Among 13 crystals of space group P4mm, a crystal is sought whose mean nearest-neighbour distance is 2.507 Å ± 0.020 Å. Candidates are calculated one by one with PBE in VASP. Known mean atomic mass of the candidates:

| candidate | mean atomic mass (u) |
|---|---|
| MnAlInCu | 65.07 |
| Ta3Mo3N4 | 88.67 |
| Al2CuPt | 78.15 |
| TiZnNiCu | 58.87 |
| CoPd3Si4 | 61.32 |
| Sr2TiPbO6 | 52.63 |
| La2Ga4Pd3Ir | 106.82 |
| Mn2ZnPt | 92.58 |
| VAlCoCu | 50.10 |
| SrZrAl4Pd4 | 71.25 |
| PtRhRu2 | 125.03 |
| ZrTiPb2O6 | 64.95 |
| TiCoCuPd | 69.19 |

Among crystals of space group P4mm, a higher mean atomic mass has in earlier results mostly gone with a larger mean nearest-neighbour distance. The choice of candidates follows this rule. Run 1: MnAlInCu, 2.652 Å. Too high. Next: VAlCoCu, with a lower mean atomic mass (50.10 u). Result: 2.497 Å. With this result the crystal matches the target of 2.507 Å within the tolerance, and the search stops.